# A search over the pressure for a given mean nearest-neighbour distance of CdSnSe2 (P-6m2)

Using r2SCAN+rVV10 in VASP 6.6.1, we searched for the pressure at which the mean nearest-neighbour distance of CdSnSe2 (P-6m2) equalled 2.645 Å within 0.004 Å. Runs could be carried out only at 0, 1.5, 3 and 6 GPa, so the search was restricted to these settings.

At 0 GPa, the first calculation gave 2.667 Å. At this stage the value was too high. It is known that pressure usually brings the atoms closer together. The search therefore continued with 1.5 GPa, and the result was 2.652 Å.

The direction was right, though the step was too small. A run at 3 GPa, further along, gave 2.633 Å. We found that the target of 2.645 Å fell between the results for 1.5 GPa and 3 GPa, which were adjacent settings. Neither was within the tolerance. The best available setting was therefore 1.5 GPa, with 2.652 Å, and a straight line between the two results suggested about 2.1 GPa.

The table below lists every run described above, in the order in which it was carried out.

| pressure (GPa) | mean nearest-neighbour distance (Å) |
|---|---|
| 0 | 2.667 |
| 1.5 | 2.652 |
| 3 | 2.633 |